# Using shear strain between [100] and [001] to adjust the mean nearest-neighbour distance of Mn6ZnGeC2 (P4/mmm)

The goal is a mean nearest-neighbour distance of 2.0551 Å for Mn6ZnGeC2 (P4/mmm), with a tolerance of 0.0005 Å. We vary the shear strain between [100] and [001] and calculate each case with PET-OMat-S in UPET. Not every setting can be computed. The runs are limited to 0, +2.25, +4.5 and +6.75 %.

At +6.75 %, the starting point, the value comes out as 2.0449 Å.

The opening run, at one extreme of the settings, fell short of the target. Because of this, only settings on one side are left. We try +2.25 % next and obtain 2.0524 Å.

Following the straight line through the last two runs leads to about +0.6 %. So the next run is at 0 %, which yields 2.0553 Å.

That is close enough to 2.0551 Å, and we can stop here.

The table below lists every run described above, in the order in which it was made.

\begin{tabular}{lr}
\hline
strain (\%) & mean nearest-neighbour distance (Å) \\
\hline
6.75 & 2.0449 \\
2.25 & 2.0524 \\
0 & 2.0553 \\
\hline
\end{tabular}